Which biaxial strain in the (0001) plane gives Sc2Al3In2N7 (R3m) the wanted volume per atom

For Sc2Al3In2N7 (R3m), the biaxial strain in the (0001) plane is varied until the volume per atom reaches 10.50 Å³, within 0.02 Å³. Each value comes from CHGNet 0.3.0 in the chgnet package. Settings available for runs: -3, -2, -1 and 0 %. Intermediate values are not covered.

A first run at 0 % yields 10.62 Å³. The value so far is too high. Since stretching a crystal usually gives it more volume, the next setting is -2 %, which gives 10.35 Å³.

The last two runs, joined by a straight line, point to about -0.9 %. The closest setting we can use is -1 %, giving 10.50 Å³. That is close enough to the target of 10.50 Å³, and no further runs are needed.

The runs discussed on this page are summarised in the table below, in the order they were made.

```
strain (%),volume per atom (Å³)
0,10.62
-2,10.35
-1,10.50
```